The target is a minimum direct gap of 4.067 eV, with a tolerance of 0.100 eV. We compute candidates from 9 crystals that contain boron one after the other, using vdW-DF in SIESTA 5.4.2.

We take the mean nearest-neighbour distance of each candidate from earlier calculations and collect it in the table below.

```
candidate  structure  mean nearest-neighbour distance (Å)
AlBN2           Cmm2                                1.555
AlB3N4         P-43m                                1.659
ScBN2           Pmma                                1.625
NaBS2            R3m                                2.093
LiBS2            R3m                                2.008
AlBN2           P3m1                                1.664
AlBN2          P-3m1                                1.673
AlB5N6          Amm2                                1.490
B2PN           P-6m2                                1.710
```

Among crystals that contain boron, a larger mean nearest-neighbour distance has mostly gone together with a smaller minimum direct gap in earlier results, and the search makes use of this. We start with LiBS2. The calculation gives 0.934 eV. This is too low, so we take a crystal with a smaller mean nearest-neighbour distance next: AlB3N4, whose mean nearest-neighbour distance is 1.659 Å. It gives 3.997 eV. This crystal matches the target of 4.067 eV, and the search stops after two runs.